Our task is to find the share of Nd replaced by La at which NdS (rock salt) has a density of states near the Fermi level of 1.77 states/eV per atom, within 0.10 states/eV per atom. Calculations with PBEsol, run in the unnamed code, will answer it. We can carry out runs at 0, 25, 50 and 100 % and at no other settings.

The first run, at 25 %, gives 2.38 states/eV per atom. Too high, then. One point says nothing about direction, so we add a run at 0 % and obtain 3.00 states/eV per atom. A straight line through the last two runs reaches the target at about 50 %. The nearest setting available is 50 %, which gives 1.76 states/eV per atom. This result lies within the tolerance, which completes the search.